**Crystals with the half-Heusler structure: selection by longitudinal speed of sound**

Which of 11 crystals with the half-Heusler structure has a longitudinal speed of sound of 5.408 km/s, within 0.100 km/s? To answer this, the longitudinal speed of sound is calculated for one candidate at a time with r2SCAN in the unnamed code. Known values of the mean atomic mass for all candidates appear in the table below.

| candidate | mean atomic mass (u) |
|---|---|
| TiNiSi | 44.9 |
| TiPtSi | 90.3 |
| ZrPtSi | 104.8 |
| NbNiSi | 59.9 |
| ScPdSb | 91.0 |
| CaMgGe | 45.7 |
| TiPdSi | 60.8 |
| LuPtBi | 193.0 |
| CuAgPt | 122.2 |
| LiZnAs | 49.1 |
| TiPtGe | 105.2 |

Among crystals with the half-Heusler structure, a higher mean atomic mass has mostly gone with a lower longitudinal speed of sound in earlier results. The choice of candidate follows this.

1. The first candidate is LiZnAs, with a calculated longitudinal speed of sound of 5.104 km/s.
2. This is too low, so a crystal with a lower mean atomic mass comes next: TiNiSi, whose mean atomic mass is 44.9 u. It gives 7.688 km/s.
3. This is too high, so a crystal with a higher mean atomic mass comes next: CaMgGe, whose mean atomic mass is 45.7 u. It gives 5.445 km/s.

Since its value falls within the tolerance, this crystal is the one sought.